This entry records a search among 9 films that contain molybdenum for a density of states near the Fermi level of 0.82 states/eV per atom, within 0.01 states/eV per atom. I run r2SCAN in VASP 6.6.1 for one candidate at a time. From earlier calculations I already have the mean nearest-neighbour distance for every candidate, listed below.

| candidate | crystal structure | film | mean nearest-neighbour distance (Å) |
|---|---|---|---|
| Mo6C5(110) | C2/m | 4.4 Å | 2.0182 |
| MoSiGe(010) | Fdd2 | 8.8 Å | 2.4908 |
| Mo3Se2O4(111) | – | 8 Å, Se at the surface | 2.2100 |
| TiMoN2(10-10) | P-3m1 | 4.9 Å | 2.0373 |
| TiMoSi2(100) | Pmn2_1 | 7.9 Å | 2.4320 |
| WMo2(110) | I4/mmm | 4.4 Å | 2.5627 |
| TaMoCN(11-20) | P-6m2 | 4.4 Å | 2.0696 |
| TiMoC2(10-10) | R-3m | 4.4 Å | 1.9837 |
| HfMo2Si6(001) | C222 | 6.5 Å | 2.5223 |

In earlier results for films that contain molybdenum, the mean nearest-neighbour distance and the density of states near the Fermi level mostly rise together, with a larger mean nearest-neighbour distance usually meaning a higher density of states near the Fermi level. This guides my choice.

The first run, on MoSiGe(010), gives 0.49 states/eV per atom.

The value falls short, so the next candidate is WMo2(110), with the larger mean nearest-neighbour distance of 2.5627 Å. I get 0.87 states/eV per atom.

Going by a straight line through the last two results, the target lies near a mean nearest-neighbour distance of 2.5532 Å. The closest remaining candidate is HfMo2Si6(001), at 2.5223 Å, which gives 0.49 states/eV per atom.

I am closing this search without a match. From the results so far and the rule that guided the search, the crystal I am looking for should have a mean nearest-neighbour distance between 2.5223 Å and 2.5627 Å, but none of the untried candidates falls in that range. The closest result was that of WMo2(110), at 0.87 states/eV per atom.